This section looks for the strain along [110] under uniaxial stress at which the phonon-limited electron mobility at 300 K of ZnSe (zinc blende) comes to 714.91 cm²/(V s) (to within 2.00 cm²/(V s)). The calculations use r2SCAN in VASP 6.6.1. For the mobility, the bands were fitted to HSE06 in VASP, and the electron–phonon couplings come from a GGA in Quantum ESPRESSO. Calculations can be run only at the following settings: 0, +1.5, +3 and +4.5 %.

A first calculation at 0 % yields 741.00 cm²/(V s). With the first setting already at the limit of the range and its result too high, every remaining candidate lies on one side. Next in line is +1.5 %, with a result of 732.25 cm²/(V s). A linear estimate from the last two runs puts the target at roughly +4.5 %. We therefore run at +4.5 %, the closest available setting, and obtain 701.48 cm²/(V s). A straight line through the last two runs reaches the target at about +3.2 %. The nearest available setting is +3 %, which gives 714.81 cm²/(V s). That is close enough to the target to count, and the search ends here.